At which biaxial strain in the (001) plane does the density of AlGa2As2P (C2) reach 4.33 g/cm³, within 0.01 g/cm³? This was determined with PBEsol calculations in VASP. At 0, +0.75, +1.5 and +2.25 %, and at no other setting, runs could be performed.

Starting at 0 %, the calculation yields 4.40 g/cm³.

Given that stretching a crystal usually lowers its density, and that the value so far is too high, the next setting is +1.5 %. It gives 4.33 g/cm³. That is close enough to 4.33 g/cm³, and the search concludes after two runs.